Which of 8 crystals of space group I-4 that contain tellurium has an effective hole mass of 0.408 mₑ, within 0.006 mₑ? To answer this, r2SCAN calculations in the unnamed code were run for one candidate at a time.

The band gap of each candidate was known from earlier calculations and is listed below.

```
candidate,band gap (eV)
In2CdTe4,1.353
GaInCdTe4,1.462
ZnIn2Te4,1.356
MgGaInTe4,1.795
ZnAg2GeTe4,0.410
MnGaInTe4,0.928
MgZnAlCuTe4,1.855
LiAl2AgTe4,2.367
```

Among crystals of space group I-4 that contain tellurium, a larger band gap had mostly gone with a larger effective hole mass in earlier results. The search used this as a guide, within crystals of space group I-4 that contain tellurium only. The search began with ZnAg2GeTe4, which gave 0.129 mₑ. Since the value fell short of the target, MgZnAlCuTe4 was chosen for its larger band gap of 1.855 eV. Its result was 0.410 mₑ. With this result inside the tolerance, the crystal was identified and no further candidates were examined. The search used two runs.